At what strain along [11-20] under uniaxial stress does Pt3TeSe5 (P31m) reach a transverse strain of −1.2 %, to within 0.1 %? Calculations with rev-vdW-DF2 in VASP 6.6.1 can settle this. The settings available are -3, -1.5, +1.5 and +3 %. No other values can be run.

I started at −1.5 %, which gives 0.7 %. At this point the result is too high. The physics helps here: a crystal that is stretched in one direction usually shrinks across it. So +1.5 % is the sensible next step, and it returns −0.6 %. The linear estimate through the last two runs is about +2.9 %. Running the nearest setting, +3 %, gives −1.1 %. That meets the target within the tolerance, and the search ends here.